Search over biaxial strain in the (0001) plane for a target mean nearest-neighbour distance of MgZnCdO3 (P3m1)

Calculations (PET-OMat-S, UPET) are used to find at which biaxial strain in the (0001) plane the mean nearest-neighbour distance of MgZnCdO3 (P3m1) equals 2.1747 Å, to within 0.0020 Å. Runs are possible only at the following settings: -3, -2, -1 and 0 %.

Starting at −3 %, a value of 2.1646 Å is found. Because stretching a crystal usually moves its atoms apart, and the value obtained so far is too low, the search was moved to −1 %. This run gave 2.1847 Å. The linear estimate is about −2.0 %. Nearest setting: −2 %. Result: 2.1747 Å. This falls within the tolerance, so no further settings were tried.

All runs described above are listed below in the order in which they were carried out.

| strain (%) | mean nearest-neighbour distance (Å) |
|---|---|
| −3 | 2.1646 |
| −1 | 2.1847 |
| −2 | 2.1747 |